Question: at which biaxial strain in the (100) plane does the density of TiNb2N3 (Immm) reach 7.211 g/cm³, within 0.030 g/cm³? Answered by calculations with r2SCAN+D3(BJ) in the unnamed code. Restriction: the setting is limited to -3, -1.5, 0, +1.5 and +3 %.

First result, at 0 %, is 7.478 g/cm³. Result so far: too high. Known relation: stretching a crystal usually lowers its density. Next setting accordingly: +3 %. Value: 7.211 g/cm³. The target is 7.211 g/cm³, and this result is within the tolerance. Total: two runs.